Tuning the density of Te (Pm-3m) by share of Te replaced by Se

Goal: a density of 6.488 g/cm³ for Te (Pm-3m), within 0.020 g/cm³, set by share of Te replaced by Se. All runs are SevenNet-l3i5 calculations in SevenNet 0.13.0. Only the following settings are available for runs: 0, 25, 62.5, 75 and 100 %.

At 75 %, the result is 6.122 g/cm³. The first value was too low. A run at 25 %, made to find the direction, gives 6.423 g/cm³. Not far enough yet. A run further on, at 0 %, gives 6.485 g/cm³. This is close enough to 6.488 g/cm³. The search is complete.